**Finding the strain along [0001] under uniaxial stress that gives Mg2SnF6 (P-62m) its desired transverse strain**

At which strain along [0001] under uniaxial stress does the transverse strain of Mg2SnF6 (P-62m) reach 0.21 %, within 0.02 %? Calculations with LDA in GPAW are used to answer this question. Calculations are available only at the following settings: -1, -0.5, +0.5 and +1 %.

An initial run is made at -1 %, and it gives 0.25 %. It is well established that a crystal that is stretched in one direction usually shrinks across it. As the current result was too high, the setting +0.5 % was the sensible next choice, and it returned -0.13 %. The target lies between the results at -1 % and +0.5 %, so the next run is at -0.5 %, between the two. It gives 0.13 %. The search ended without a match. The target of 0.21 % falls between the results for the adjacent settings -1 % and -0.5 %, but both miss it by more than the tolerance allows. The nearest result came from -1 %, with 0.25 %. Interpolating linearly between the two suggests the target would be reached at about -0.83 %.